## Adjusting the thickness of a film with (10-10) faces until HfNbAlC (P-3m1) has the required surface energy

Which thickness of a film with (10-10) faces puts the surface energy of HfNbAlC (P-3m1) at 2.532 J/m², within 0.010 J/m²? Calculations with PBE in VASP settle it. Runs are only available at 5.5, 8.3, 11.1 and 13.9 Å.

First run at 5.5 Å, result 2.400 J/m². Since the starting run used an extreme setting and fell short, everything left lies on one side of it. 11.1 Å is next and gives 2.587 J/m². Since the target falls between 5.5 Å and 11.1 Å, I tried 8.3 Å in between and got 2.535 J/m². This is within the tolerance, and the search is done.

The runs described above, in order:

| thickness (Å) | surface energy (J/m²) |
|---|---|
| 5.5 | 2.400 |
| 11.1 | 2.587 |
| 8.3 | 2.535 |